Selection among crystals that contain titanium by Young's modulus

To identify which of 12 crystals that contain titanium has a Young's modulus of 39 GPa within 8 GPa, we compute the Young's modulus of individual candidates sequentially with SevenNet-0+D3(BJ) in SevenNet.

The formation energy of each candidate, known from earlier calculations, is listed below.

```json
[
  {"candidate": "HfTiSe4 (P2_1)", "formation energy (eV/atom)": -1.133},
  {"candidate": "Ti2Si2SN4O (Cm)", "formation energy (eV/atom)": -1.496},
  {"candidate": "Hf3TiSe8 (P1)", "formation energy (eV/atom)": -1.194},
  {"candidate": "TiPdGe (half-Heusler)", "formation energy (eV/atom)": -0.652},
  {"candidate": "ZrTi3S4O4 (Cm)", "formation energy (eV/atom)": -2.151},
  {"candidate": "NaTi2BiO6 (Fm-3m)", "formation energy (eV/atom)": -2.453},
  {"candidate": "ZrHf2TiCl16 (P1)", "formation energy (eV/atom)": -1.929},
  {"candidate": "Lu4Ti3O12 (R-3)", "formation energy (eV/atom)": -3.474},
  {"candidate": "Hf2TiSnO8 (Immm)", "formation energy (eV/atom)": -3.010},
  {"candidate": "ZrTiCl8 (P2)", "formation energy (eV/atom)": -1.836},
  {"candidate": "Ti2BrN2Cl (Pmm2)", "formation energy (eV/atom)": -1.629},
  {"candidate": "Sc4ZrTi2O12 (R-3)", "formation energy (eV/atom)": -3.415}
]
```

Earlier results for crystals that contain titanium show that those with a higher formation energy mostly have a lower Young's modulus. This tendency guides the choice of candidates.

For the first candidate, ZrTiCl8, the calculation yields 18 GPa. With the result too low, ZrTi3S4O4 is selected for its lower formation energy (−2.151 eV/atom). Its calculated value is 39 GPa. This crystal is therefore the one sought, and the search ends after two runs.